### Finding the biaxial strain in the (001) plane that gives Ta2O5 (Cmmm) the wanted mean nearest-neighbour distance

For Ta2O5 (Cmmm), we search for the biaxial strain in the (001) plane that gives a mean nearest-neighbour distance of 1.932 Å, within 0.003 Å. Each run uses PBE in VASP. We pick the answer from -3, -1.5, 0, +1.5 and +3 %, because those are the only settings we can run.

We start at 0 % and get 1.949 Å. So far the result is too high. We know that stretching a crystal usually moves its atoms apart, so the next run uses −1.5 % and gives 1.930 Å. With this result inside the tolerance, the search is complete.